**Target density of CuPt (R-3m): search over pressure**

At which pressure does the density of CuPt (R-3m) reach 16.198 g/cm³, within 0.040 g/cm³? Calculations with MEAM in LAMMPS 22 Jul 2025 answer this. Runs are possible only at the following settings: 0, 3, 6, 9 and 12 GPa.

At 12 GPa the result is 16.417 g/cm³.

So far the result is too high, and because pressure raises the density, the search moves to 9 GPa: 16.216 g/cm³.

The result is within the tolerance, and the search stops.